Which of 13 films with (001) faces has an ionisation energy of 5.018 eV, within 0.100 eV? We compute the ionisation energy one candidate at a time with r2SCAN in the unnamed code. These calculations use structures relaxed with PBEsol.

Each candidate's band gap, from earlier calculations:

| candidate | crystal structure | film | band gap (eV) |
|---|---|---|---|
| GeTe(001) | P4/nmm | 13.3 Å | 0.51 |
| ZrS2(001) | P2_1/c | 12.4 Å | 1.31 |
| SnO2(001) | rutile | 4.8 Å | 0.97 |
| Zn2Sn2SO5(001) | – | 12 Å, S at the surface | 0.65 |
| WPbS4(001) | I4_1/a | 3.9 Å | 1.31 |
| Hf2SO3(001) | – | 10 Å, S at the surface | 3.10 |
| HfTiO4(001) | C2/m | 14.4 Å | 3.06 |
| Hf2SeO3(001) | – | 10 Å, Se at the surface | 2.64 |
| NiWO4(001) | P2/c | 9.8 Å | 1.60 |
| HfVO4(001) | P2_1/c | 5.1 Å | 0.95 |
| HfO2(001) | – | 10 Å, O at the surface | 4.18 |
| Ti3O5(001) | Cmcm | 5.0 Å | 1.21 |
| HfGeO4(001) | I4_1/a | 10.5 Å | 4.43 |

Earlier results show that, for films with (001) faces, the ionisation energy is mostly higher when the band gap is larger. This guides which candidate comes next. Starting with Hf2SO3(001), the ionisation energy comes out as 7.289 eV. Too high. Next is GeTe(001), with the smaller band gap of 0.51 eV, giving 4.602 eV. A linear estimate from the last two results points to a band gap near 0.91 eV, so we take HfVO4(001) (0.95 eV), the nearest remaining, and get 5.039 eV. The result is within tolerance, so this is the crystal sought, and the search ends after three runs.